### Which of the crystals of space group P4/mmm has the wanted maximum zone-centre phonon frequency without LO shift

Which of 13 crystals of space group P4/mmm has a maximum zone-centre phonon frequency without LO shift of 653.78 cm⁻¹, within 30.00 cm⁻¹? We calculate the maximum zone-centre phonon frequency without LO shift for one candidate at a time, using SevenNet-0 in SevenNet 0.13.0. For each candidate, the mean atomic mass is known in advance. The values are listed here.

```
candidate   mean atomic mass (u)
Mg6Cd2CN                   39.67
HfNbCr2Mo4                 94.90
CaTe3                     105.72
Cs2YTa2O8                  64.97
ZrTi2NbN4                  41.99
Ca2TaTlO6                  56.15
ZrHfAsC                    89.16
CaZrAl2O6                  28.13
SrCaPb2O6                  63.81
TaCu2Rh                   102.74
NaAuCl2                    72.72
SrCa6Pb                    66.91
CaCd2PbO4                  67.01
```

I used a trend from earlier results for crystals of space group P4/mmm. In these, a higher mean atomic mass mostly comes with a lower maximum zone-centre phonon frequency without LO shift.

For CaCd2PbO4, the first candidate, we get 529.73 cm⁻¹. Since the result is too low, we look for a lower mean atomic mass. SrCaPb2O6 has 63.81 u. Its result is 640.54 cm⁻¹. The value is close enough to 653.78 cm⁻¹. This crystal is the answer.